## The biaxial strain in the (001) plane at which InHF2 (P4/mmm) reaches a target band gap

We searched for the biaxial strain in the (001) plane at which the band gap of InHF2 (P4/mmm) equals 0.92 eV to within 0.01 eV. All runs used PBEsol as implemented in Quantum ESPRESSO 7.5. Only the settings -2.4, -1.6, -0.8 and 0 % can be computed.

The initial run at -1.6 % resulted in 0.98 eV.

The value was too high, but one run cannot show the direction. We therefore ran a second calculation at -0.8 % and obtained 0.92 eV.

This meets the tolerance. In total, the search required two runs.